Which pressure gives Mn3Ge (P6_3/mmc) the right volume per atom

So, for Mn3Ge (P6_3/mmc): which pressure brings its volume per atom to 11.59 Å³, to within 0.03 Å³? We'll work it out with PET-OMat-S, using UPET. Keep in mind that the choices are 0, 4, 8, 12 and 16 GPa. We can't do a run at any other setting.

Starting at 16 GPa, we get 10.97 Å³.

We know that pressure lowers the volume per atom. With the current value too low, the sensible next step is 8 GPa, and that gives 11.22 Å³.

The linear estimate from the last two runs puts the target at about −3.8 GPa. At 0 GPa, the nearest option, we get 11.60 Å³.

This result meets the target within the tolerance, and with three runs made, we're finished.